Finding the volume per atom that gives Se (bcc) a chosen pressure

The task was to set the volume per atom so that Se (bcc) had a pressure of 8.9 GPa, within 0.9 GPa. Calculations with RPBE in VASP answered it. The available settings were 18.393, 19.229, 20.065, 20.922, 21.737 and 22.573 Å³. No others could be used.

The search began at 20.065 Å³, which gave 3.2 GPa. We had a value that was too low. The physics was clear: a smaller volume means a higher pressure. So 19.229 Å³ came next. Its result was 6.9 GPa.

The linear estimate from the last two runs was about 18.78 Å³. The nearest setting we could use was 18.393 Å³. There the value was 11.6 GPa. The search ended without a match. 18.393 Å³ and 19.229 Å³ sat next to each other, and the target of 8.9 GPa lay between their results. Both missed the tolerance. 19.229 Å³ was closer and gave 6.9 GPa. Straight-line interpolation placed the target near 18.87 Å³.